For GaBP2 (R3m), the biaxial strain in the (0001) plane is sought at which the volume per atom equals 14.854 Å³ within a tolerance of 0.050 Å³. The calculations are done with PET-OMat-S+D3(BJ) in UPET. Only the settings -4.5, -3, -1.5 and 0 % are available for the runs.

The search begins at 0 %, where the result is 15.556 Å³.

The current value is too high. It is known that stretching a crystal usually gives it more volume, so the search continues with -3 %, which yields 14.824 Å³.

This lies within the tolerance of the target value, and no further runs are needed.

If interpolated between the runs, the setting for exactly 14.854 Å³ is about -2.88 %.